## Finding the biaxial strain in the (001) plane that gives C (diamond) a chosen in-plane stress

The question is at which biaxial strain in the (001) plane the in-plane stress of C (diamond) reaches -19.09 GPa, within 2.00 GPa. We answer it with PBE calculations in CP2K. Each run must use one of the settings -1.6, -0.8, +0.8 and +1.6 %. Other settings are not available.

The first run, at +1.6 %, gives 17.30 GPa.

Known from physics: more stretching needs more tensile stress. With the current value too high, the search moves to +0.8 % and obtains 8.91 GPa.

The last two runs, joined by a straight line, point to roughly -1.87 %. At -1.6 %, the nearest setting available, the result is -19.50 GPa.

This lies within the tolerance around the target of -19.09 GPa, so the search ends after three runs.